We searched for the share of Nb replaced by Ta that gave Nb3Sb (Pm-3n) a density of 14.52 g/cm³, within 0.30 g/cm³. The calculations used LAK in VASP 6.6.1. The answer had to come from runs at 0, 33.3, 66.7, 83.3 and 100 %. Those were the only settings allowed.

The first run was at 83.3 %. It gave 13.52 g/cm³.

That was too low. One run did not show which way to go, so we tried 100 %. It gave 14.53 g/cm³. That met the tolerance. The search was over after two runs.